At which thickness of a film with (111) faces does Fe (bcc) attain a mean nearest-neighbour distance of 2.4185 Å (tolerance 0.0010 Å)? This is addressed with MEAM calculations performed in LAMMPS. Calculations are available only at the following settings: 4.9, 7.3, 9.8 and 12.2 Å.

The first setting, 4.9 Å, yields 2.4039 Å. An extreme setting was tried first. Its result was too low, which leaves only the settings on one side of it. Of these, 7.3 Å is run next and gives 2.4077 Å.

Since the previous step was too small, the next setting is 9.8 Å, with 2.4185 Å. As this is within tolerance of the target value, no further runs are needed.